The aim was to find the pressure that brings the elastic constant C33 of Pt2Si (I4/mmm) to 296.0 GPa, within 2.0 GPa. The calculations used PBEsol in VASP. Only the settings 0, 2.5, 5 and 7.5 GPa can be computed.

The first run, at 0 GPa, gave 258.9 GPa.
Starting at the limit of the range, the first run gave too low a value. The remaining settings all lie on one side of it. Of these, 5 GPa comes next. Its run gives 284.5 GPa.
Drawing a straight line through the last two results gives about 7.2 GPa for the target. The closest setting available, 7.5 GPa, gave 297.2 GPa.
This meets the tolerance. In total, the search required three runs.